### Tuning the density of GaCuO2 (R-3m) by strain along [0001] under uniaxial stress

We want to find the strain along [0001] under uniaxial stress at which GaCuO2 (R-3m) has a density of 6.11 g/cm³, to within 0.01 g/cm³. The calculations are done with PET-OMat-S+D3(BJ) in UPET. No settings other than 0, +1.2, +2.4 and +3.6 % can be used for a run.

We begin with 0 %, which yields 6.18 g/cm³. Known from physics: stretching a crystal usually lowers its density. With the current value too high, the search moves to +2.4 % and obtains 6.11 g/cm³. With this, the target of 6.11 g/cm³ is met within the tolerance, and the search stops.